This section concerns the strain along [0001] under uniaxial stress needed for the volume per atom of HfN (NiAs type) to reach 11.74 Å³, within a tolerance of 0.01 Å³. I ran PBE calculations in CP2K at successive settings. Calculations can be carried out only at the following settings: -1.6, -0.8, 0, +0.8 and +1.6 %.

I began at 0 % and obtained 11.62 Å³. Given that stretching a crystal usually gives it more volume, and that the value so far was too low, the appropriate next setting was +0.8 %. At this setting I found 11.68 Å³. A linear estimate from the last two runs places the target near +1.60 %. I therefore ran at +1.6 %, the closest setting available, and obtained 11.74 Å³. The result agrees with the target within the tolerance, and the search was complete after three runs.